# ZrSi2GeO8 (P2/m): biaxial strain in the (100) plane required for a target density

Calculations with PET-OMat-S in UPET serve to find the biaxial strain in the (100) plane at which the density of ZrSi2GeO8 (P2/m) equals 5.024 g/cm³ within 0.010 g/cm³. Calculations are available only at -2, -1, 0, +1 and +2 %.

The first run, at 0 %, gives 4.980 g/cm³. The result is too low, and because stretching a crystal usually lowers its density, the search moves to -1 %, where the value is 5.028 g/cm³. With this value inside the tolerance, no further runs are needed. An interpolation between the runs places exactly 5.024 g/cm³ at about -0.92 %.